Selecting one of the crystals that contain barium by its band gap

I want to find which of the 13 crystals that contain barium reaches a band gap of 1.993 eV, within 0.100 eV. To answer this I calculate one candidate at a time with PBE+D4 in CP2K.

The candidates and their volumes per atom, taken from earlier calculations, are listed below.

```
candidate,structure,volume per atom (Å³)
BaNaIn3P4,P-43m,29.230
Ba4As3,I-43d,35.718
BaSr2Cl6,P-6,26.905
BaSr,CsCl type,59.861
Ba4P2ClF,C2/m,32.926
BaO,rock salt,21.509
BaLiH3,cubic perovskite,12.418
Ba2H3NO6,P-62m,13.683
BaS,rock salt,32.532
Ba2CaBiN,P4/mmm,31.370
BaAgAs,P6_3/mmc,27.786
Ba3BiN,P6_3/mmc,34.866
K3Ba,Fm-3m,70.562
```

Earlier results for crystals that contain barium show that those with a larger volume per atom mostly have a smaller band gap. This relation guides the choice among the candidates.

The first candidate is BaLiH3, with a band gap of 2.314 eV. Since the result is above the target, I picked a crystal with a larger volume per atom: Ba2H3NO6, at 13.683 Å³. It gives 2.699 eV. With Ba2H3NO6 the result moved away from the target. So volume per atom alone does not settle it, and I continue. Since the result is above the target, I picked a crystal with a larger volume per atom: BaO, at 21.509 Å³. It gives 2.023 eV. BaO reaches 2.023 eV, close enough to 1.993 eV, and ends the search.